At which biaxial strain in the (100) plane does the volume per atom of Na4TeO5 (P-1) reach 12.147 Å³, to within 0.030 Å³? Calculations with PET-OMat-S+D3(BJ) in UPET 0.3.1 can answer that. Here the choice is restricted: a run can be set up at -3.6, -2.4, -1.2 and 0 %, but nowhere else.

To begin with, a calculation at −1.2 % yields 11.940 Å³. It is well established that stretching a crystal usually gives it more volume. Given that the current value is too low, 0 % is the natural next choice, and it yields 12.166 Å³. That is within the tolerance, so the search ends after two runs.